Objective: identify which of 12 crystals of three elements has a band gap of 0.861 eV, within 0.100 eV. The band gap is calculated with rSCAN in VASP, one candidate at a time. Structural relaxation was done separately, with PBE+D3(BJ), prior to these calculations.

Known mean atomic mass for all candidates:

```
candidate          mean atomic mass (u)
BaSnF4 (P4/nmm)                    55.3
Zr2TeSe3 (P-3m1)                   91.2
Hf2TeSe3 (P-3m1)                  120.2
AlB3N4 (Imm2)                      14.4
HfPtS4 (P2/m)                      83.6
TiPbBr6 (R3)                       91.8
Zr3HfSe8 (P-3m1)                   90.3
WSeS (P-3m1)                       98.3
Ti2TeSe3 (P-3m1)                   76.7
Hf2TeSe3 (P2_1/m)                 120.2
SiPbN2 (R3m)                       65.8
PtTeS (P3m1)                      118.2
```

The choice of candidate follows a trend seen in earlier results for crystals of three elements. There, a higher mean atomic mass mostly comes with a smaller band gap. The search starts with Hf2TeSe3 (P2_1/m), which gives 0.000 eV. Since the value falls short of the target, WSeS is chosen next for its lower mean atomic mass of 98.3 u. Result: 0.831 eV. The target of 0.861 eV is met by this crystal, and the search stops here.